The question addressed here is which strain along [001] under uniaxial stress brings the volume per atom of FeCoNi2 (Pmm2) to 11.22 Å³, to within 0.01 Å³, and it is answered by a series of PBE calculations with Quantum ESPRESSO 7.5. Runs are available at -1, -0.5, 0, +0.5 and +1 % and at no other setting.

At 0 %, the starting point of the search, the result is 11.17 Å³.

As the current result is too low and stretching a crystal usually gives it more volume, the search continues on the side this indicates, with +1 %. That run gives 11.22 Å³.

With this value inside the tolerance, the search is complete after two runs.